### Picking a crystal from films that contain niobium by its work function

Among 11 films that contain niobium, the search looks for one whose work function comes to 4.35 eV, give or take 0.04 eV, calculating candidates one by one with r2SCAN in VASP.

Each candidate's mean nearest-neighbour distance has been calculated before, and those values are collected below.

| candidate | crystal structure | film | mean nearest-neighbour distance (Å) |
|---|---|---|---|
| TaNbC(11-20) | P3m1 | 7.8 Å | 2.12 |
| TiNbSi3Ge(100) | C2 | 4.2 Å | 2.56 |
| NbSi2(0001) | P6_422 | 4.4 Å | 2.57 |
| TaNbSe8(100) | P422 | 5.9 Å | 2.41 |
| Hf3Nb2C5(001) | – | 12 Å, Nb at the surface | 2.19 |
| TiNbN2(001) | I4_1/amd | 4.3 Å | 2.13 |
| TaNbAsP(010) | Imm2 | 6.8 Å | 2.50 |
| NbAlCo2(110) | P4/mmm | 7.8 Å | 2.48 |
| TaNbN2(11-20) | P-6m2 | 4.4 Å | 2.10 |
| NbWMo(010) | Fmm2 | 4.5 Å | 2.61 |
| NbAl6W(010) | C2/m | 9.7 Å | 2.65 |

In earlier calculations on films that contain niobium, a larger mean nearest-neighbour distance has mostly been accompanied by a larger work function, which gives the search a sensible direction.

For NbAlCo2(110), the first crystal tried, the result is 4.47 eV. That is too high, so the next candidate should have a smaller mean nearest-neighbour distance: TaNbSe8(100), with 2.41 Å. It gives 4.32 eV. That is within the tolerance, so this crystal is the one the search was looking for, found after two runs.